The question is which share of Lu replaced by La brings the lattice parameter a of LuN (rock salt) to 4.83 Å, within 0.03 Å. Runs with LDA in VASP are used to find it. The calculations are available only at the following settings: 0, 25, 50, 75 and 100 %.

The first run, at 100 %, gives 5.22 Å. The first run was made at an extreme setting. Its result was too high. This left only the settings on one side as candidates. The next choice was 75 %, which gave 5.10 Å. A linear estimate puts the target at roughly 19 %. The nearest setting, 25 %, gives 4.83 Å. The result meets the target of 4.83 Å within the tolerance. No further run is needed, and the search ends after three runs.